Matching a required band gap within crystals that contain tellurium

The search covers 10 crystals that contain tellurium. Band gap is calculated successively with MS2 in GPAW 26.7.0 until a value within 0.09 eV of 1.45 eV is found. The calculations use structures previously relaxed with PBE. Each candidate is listed with its known mean atomic mass.

| candidate | mean atomic mass (u) |
|---|---|
| LiAlTe2 (I-42d) | 72 |
| GaAuTeS (R3m) | 107 |
| Co2TeC (Pmn2_1) | 64 |
| CdTe (NiAs type) | 120 |
| B2TeS2 (I4_1md) | 43 |
| Zn5HgTe4Se2 (P3m1) | 100 |
| Zn2TeSe (P3m1) | 84 |
| Be2HgTe2Se (I-4m2) | 92 |
| LiGaTe2 (I-42d) | 83 |
| LiInTe2 (I-42d) | 94 |

Among crystals that contain tellurium, a higher mean atomic mass has mostly gone with a smaller band gap in earlier results, and the search uses this.

For Zn5HgTe4Se2, the first candidate, the calculation gives 0.00 eV.

This is too low, so a crystal with a lower mean atomic mass is next: LiAlTe2, with 72 u. It gives 2.77 eV.

Linear estimate from the last two results: mean atomic mass ≈ 85 u. Nearest remaining candidate: Zn2TeSe (84 u), result 0.72 eV.

Fitting a straight line to the last two points gives a mean atomic mass of about 80 u. LiGaTe2, at 83 u, is the nearest match left. It yields 1.99 eV.

The search ended without a match. Based on the results so far and the rule that guided the search, the wanted crystal should have a mean atomic mass between 83 u and 84 u. None of the untried candidates lies in that range. The closest result was that of LiGaTe2, at 1.99 eV.